Which strain along [1-100] under uniaxial stress yields the wanted volume per atom in WN (WC type)

At what strain along [1-100] under uniaxial stress does the volume per atom of WN (WC type) reach 10.422 Å³, within 0.005 Å³? Calculations with SevenNet-0 in SevenNet answer this. Calculations can be done for -1.6, -0.8, 0, +0.8 and +1.6 % and for no other setting.

Start at 0 %. This gives 10.398 Å³. The result is too low, and stretching a crystal usually gives it more volume. So +0.8 % is the next setting. It yields 10.422 Å³. This is within the tolerance. The search ends.